## Screening of crystals of space group Fm-3m for a chosen maximum zone-centre phonon frequency without LO shift

The question here is which of 14 crystals of space group Fm-3m has a maximum zone-centre phonon frequency without LO shift of 737.7 cm⁻¹, within 30.0 cm⁻¹. I calculated the maximum zone-centre phonon frequency without LO shift for one candidate at a time with SevenNet-0 in SevenNet 0.13.0. The mean nearest-neighbour distance of each candidate is known from earlier calculations and is listed in the following table.

| candidate | mean nearest-neighbour distance (Å) |
|---|---|
| La2AlFeO6 | 2.0694 |
| HfTiPb2O6 | 2.1702 |
| Ca6SnO8 | 2.2754 |
| YAg2AuCl6 | 2.8412 |
| Ca2SbPS6 | 2.5458 |
| La2AlRuO6 | 2.0714 |
| K2CuPbCl6 | 2.7396 |
| RbNa2BiI6 | 3.3782 |
| Mg2ZrHfO6 | 2.2119 |
| BaSrHf2O6 | 2.2589 |
| Cs2LiLaCl6 | 2.8969 |
| HfNbIr6 | 2.7884 |
| Ba6SnPbO2 | 2.9989 |
| ScPb2SbO6 | 2.1854 |

For crystals of space group Fm-3m, earlier results indicate that the maximum zone-centre phonon frequency without LO shift is mostly lower where the mean nearest-neighbour distance is larger. I chose the candidates accordingly.

I began with Ba6SnPbO2, which gave 273.7 cm⁻¹. As the result was below the target, the next candidate needed a smaller mean nearest-neighbour distance. Ca6SnO8, with 2.2754 Å, gave 502.2 cm⁻¹. To bring the value up, I chose La2AlRuO6, whose mean nearest-neighbour distance is smaller at 2.0714 Å. Its result was 773.6 cm⁻¹. With the result too high, a larger mean nearest-neighbour distance was called for, and ScPb2SbO6 (2.1854 Å) came next, giving 756.9 cm⁻¹. Its value matches the target of 737.7 cm⁻¹ within the tolerance, so this is the crystal I was looking for.